For AlGaO3 (Cm), we seek the strain along [100] under uniaxial stress at which the density comes to 4.57 g/cm³ within 0.01 g/cm³, using SevenNet-l3i5 calculations in SevenNet 0.13.0. Calculations are available only at 0, +1.5, +3 and +4.5 %, so the answer must be chosen from these settings.

The search begins at +3 % with a value of 4.61 g/cm³.

Because stretching a crystal usually lowers its density, a value that is too high calls for a move to +4.5 %. That setting gives 4.58 g/cm³.

With 4.58 g/cm³ at +4.5 %, the target of 4.57 g/cm³ is met after two runs.